**Pressure needed for a target change in volume per atom in ZrHf2MoN4 (P3m1)**

The question is which pressure brings the change in volume per atom of ZrHf2MoN4 (P3m1) to -1.82 %, within 0.10 %. It is answered with PBEsol in VASP. Values are available at 2.5, 5, 7.5 and 10 GPa. Other settings have no entries.

At 7.5 GPa, the first run gives -2.62 %.
This is too low. One run does not show which way to go, so a second run is made at 2.5 GPa. It gives -0.90 %.
By a straight line through the last two points, the target lies at about 5.2 GPa. Nearest setting: 5 GPa. Result: -1.78 %.
That is within the tolerance. In total the search took three runs.